Objective: a net spin moment per atom of 1.88 μB ± 0.01 μB for MnCrSe2 (P-3m1), reached by adjusting the pressure. Method: PBE, run in GPAW 26.7.0. The search is confined to 0, 2.5, 5 and 10 GPa, since runs are possible at these settings only.

The initial calculation is made at 2.5 GPa and returns 1.83 μB. This is too low, and the direction is not yet known. A second run at 5 GPa gives 1.79 μB. The last two runs, joined by a straight line, point to roughly -0.6 GPa. Run at 0 GPa: 1.88 μB. The search ends here, since the result is close enough to the target. Total: three runs.